## Screening films that contain tellurium by electron affinity

We look for an electron affinity of 3.288 eV, within 0.040 eV, among 8 films that contain tellurium. One crystal is calculated at a time. The method is HSE06@PBE, and the program is GPAW 26.7.0. The input structures had been relaxed with PBEsol. Earlier calculations give the band gap for every candidate. They are listed here.

<table>
<tr><th>candidate</th><th>crystal structure</th><th>film</th><th>band gap (eV)</th></tr>
<tr><td>Ge2SnTe2Se(11-20)</td><td>P3m1</td><td>4.2 Å</td><td>0.9</td></tr>
<tr><td>Y2TeO6(10-11)</td><td>R-3</td><td>4.9 Å</td><td>4.7</td></tr>
<tr><td>MgZn2Te3(11-20)</td><td>P3m1</td><td>4.4 Å</td><td>3.3</td></tr>
<tr><td>ZnTe(10-10)</td><td>–</td><td>11 Å, Te at the surface</td><td>2.6</td></tr>
<tr><td>Ge4Te2SeS(010)</td><td>Cm</td><td>8.0 Å</td><td>1.1</td></tr>
<tr><td>ZnCdHgTe3(100)</td><td>Imm2</td><td>4.5 Å</td><td>2.3</td></tr>
<tr><td>Mg3HgTe3S(11-20)</td><td>P3m1</td><td>8.9 Å</td><td>2.4</td></tr>
<tr><td>Cd3TeSeS(010)</td><td>Cm</td><td>8.7 Å</td><td>2.3</td></tr>
</table>

Candidates are chosen with one trend in mind. In earlier results for films that contain tellurium, those with a larger band gap mostly show a smaller electron affinity.

The first crystal tried is Cd3TeSeS(010), with an electron affinity of 3.871 eV.

The value exceeds the target. The search moves to a larger band gap. MgZn2Te3(11-20) has 3.3 eV and gives 2.721 eV.

From a straight line through the last two results, the band gap should be about 2.8 eV. ZnTe(10-10), with 2.6 eV, is the nearest one left. It gives 3.063 eV.

The last result is too low. A smaller band gap should help, so Mg3HgTe3S(11-20) (2.4 eV) is calculated. It gives 3.448 eV.

The search stops with no crystal found. To fit, a crystal would need a band gap of at least 2.4 eV and at most 2.6 eV. This follows from the results of four runs and from the rule used to pick candidates. No remaining candidate has such a band gap. The nearest value came from Mg3HgTe3S(11-20), which has 3.448 eV.